## A target entropy at 298 K among crystals that contain tantalum

Which of these 12 crystals that contain tantalum reaches an entropy at 298 K of 38.0 J/(K·mol of atoms), within 0.5 J/(K·mol of atoms)? We find out by running PET-OMAD-S in UPET 0.3.1 on one candidate after another. Here are the candidates with their known mean atomic mass:

<table>
<tr><th>candidate</th><th>structure</th><th>mean atomic mass (u)</th></tr>
<tr><td>TaFeSb</td><td>half-Heusler</td><td>119.52</td></tr>
<tr><td>Ta6SnSb</td><td>Pm-3</td><td>165.77</td></tr>
<tr><td>TaNb3Ru4Sb4</td><td>P-43m</td><td>112.58</td></tr>
<tr><td>TaRh2Ir</td><td>P4/mmm</td><td>144.75</td></tr>
<tr><td>TaW2Mo</td><td>P4/mmm</td><td>161.15</td></tr>
<tr><td>TaW2N3</td><td>R32</td><td>98.44</td></tr>
<tr><td>TiTaRh6</td><td>Fm-3m</td><td>105.78</td></tr>
<tr><td>TaSi2</td><td>I4/mmm</td><td>79.04</td></tr>
<tr><td>TaAs2</td><td>C2/m</td><td>110.26</td></tr>
<tr><td>Ta2Be</td><td>I4/mcm</td><td>123.64</td></tr>
<tr><td>TaRh</td><td>P4/mmm</td><td>141.93</td></tr>
<tr><td>TaAl3</td><td>P4/mmm</td><td>65.47</td></tr>
</table>

Among crystals that contain tantalum, a higher mean atomic mass mostly goes with a higher entropy at 298 K, according to earlier results. That helps us pick the next candidate. We begin with TaAs2, which gives 31.4 J/(K·mol of atoms). The value is too low. Going to a higher mean atomic mass, the next candidate is TaW2Mo at 161.15 u, giving 33.0 J/(K·mol of atoms). That is too low, so next we take a crystal with a higher mean atomic mass: Ta6SnSb, whose mean atomic mass is 165.77 u. It gives 38.0 J/(K·mol of atoms). Close enough to 38.0 J/(K·mol of atoms). This crystal is the one we were after.